This search looked for a crystal among 8 aluminium vacancies in crystals that contain sulfur whose defect formation energy was 2.1 eV to within 0.1 eV. Each candidate was calculated separately with PET-OMat-S in UPET.

For each candidate, outward shift of the neighbours was available from earlier calculations and is shown here.

```
candidate,crystal structure,defect,mean outward shift of neighbours (Å)
Al2SeS,–,"Al vacancy (next to 1 Al and 3 S), sheet, cell of 35 atoms",-0.619
Al5CuS8,F-43m,"Al vacancy (6-fold site), cell of 27 atoms",0.028
Al5AgS8,F-43m,"Al vacancy (6-fold site), cell of 27 atoms",0.030
Ca4Al6SO12,I-43m,"Al vacancy, cell of 45 atoms",0.091
Al2S3,Cc,"Al vacancy (site 2 of 2), cell of 29 atoms",-0.268
Al2CuS4,–,"Al vacancy (4-fold site), sheet, cell of 27 atoms",-0.078
AlInS3,P6_3/mmc,"Al vacancy, cell of 29 atoms",0.014
AlGaS3,Cm,"Al vacancy (4-fold site), cell of 29 atoms",-0.053
```

Among aluminium vacancies in crystals that contain sulfur, a larger outward shift of the neighbours had mostly gone with a higher defect formation energy in earlier results, and the choice was guided by this.

Starting with the Al vacancy in AlGaS3, the result was 4.7 eV. To bring the value down toward the target, the Al vacancy in Al2S3 was taken next for its smaller outward shift of the neighbours of -0.268 Å. The result was 2.0 eV. This crystal was accepted as the one sought, which ended the search.